**Search for the biaxial strain in the (001) plane that gives Al3Ga5N8 (Cm) a target effective hole mass**

At which biaxial strain in the (001) plane does Al3Ga5N8 (Cm) have an effective hole mass of 0.491 mₑ? A deviation of up to 0.005 mₑ is accepted. The search uses LDA calculations run in CP2K. Structures were not relaxed in this step. They had been relaxed beforehand with PBE. No runs can be made at settings other than -2.4, -1.2, 0, +1.2 and +2.4 %.

The search starts at -2.4 %. The result is 0.588 mₑ. Step one took the extreme setting. The value came out too high. This leaves settings on a single side. 0 % is chosen next. The result is 0.534 mₑ.

The last two results define a straight line. It meets the target near +1.9 %. The next run is at +2.4 %, the nearest available setting, and gives 0.488 mₑ. This lies within the tolerance. The search ends after three runs.

The table that follows records each run of the procedure above in its order of execution.

| strain (%) | hole mass (mₑ) |
|---|---|
| -2.4 | 0.588 |
| 0 | 0.534 |
| 2.4 | 0.488 |